Calculations with PET-OMAD-S in UPET 0.3.1 were used to locate the pressure at which the lattice parameter a of MgZnCd2Te4 (Pm) came to 7.723 Å, within 0.020 Å. Only the settings 0, 1.5, 3, 4.5 and 6 GPa were available for the calculations.

The first run, at 0 GPa, gave 7.813 Å. The value obtained so far was too high. Since pressure usually shortens the lattice parameters, the search moved to 3 GPa, which gave 7.647 Å.

A linear estimate from the last two runs placed the target near 1.6 GPa. The run at 1.5 GPa, the closest available setting, yielded 7.724 Å. The target of 7.723 Å was thus met within the tolerance, and no further runs were made.